Search among crystals of space group P2 for a target band gap

Objective: a band gap of 2.4 eV ± 0.2 eV among 13 crystals of space group P2. Method: PBEsol in the unnamed plane-wave code, one candidate per run. Table of formation energies for all candidates, taken from earlier calculations:

| candidate | formation energy (eV/atom) |
|---|---|
| MgTiTa2O8 | -2.97 |
| ZrTiTaSi6 | -0.62 |
| GeSn7Sb4 | 0.03 |
| Ta3Mo3C4N2 | -0.57 |
| MgZrTa2O8 | -3.07 |
| Sc2TaNbO8 | -3.21 |
| GaCuW2O8 | -1.89 |
| Cu5Au5Sn2 | -0.04 |
| ZrHfTiGeO8 | -2.91 |
| MgHfTa2O8 | -3.08 |
| TaNbBi2O8 | -2.23 |
| SiGeSn2O8 | -1.95 |
| Zr2HfSi3O12 | -3.02 |

The choice of candidates follows a trend seen earlier for crystals of space group P2. Where the formation energy is higher, the band gap is mostly smaller.

Starting with Ta3Mo3C4N2, the calculated band gap is 0.0 eV.

Too low. Moving to a lower formation energy, TaNbBi2O8 (-2.23 eV/atom) is calculated and yields 2.4 eV.

That matches the target of 2.4 eV, so this crystal is the one sought. The search is complete after two runs.